Adjusting biaxial strain in the (100) plane to reach a target band gap for ZnCd2Te2Se (Imm2)

The question is which biaxial strain in the (100) plane brings the band gap of ZnCd2Te2Se (Imm2) to 0.965 eV, within 0.020 eV. It is answered by r2SCAN calculations carried out with GPAW. Runs are available at 0, +1, +2 and +3 % and at no intermediate or further settings.

The run at 0 % is the first and gives 1.076 eV. The first run used a setting at one end of the available range, and the result was too high. Only settings on one side are therefore left, and +1 % was run next. It gave 0.960 eV. The result is within the tolerance, which ends the search. In total, two runs were needed.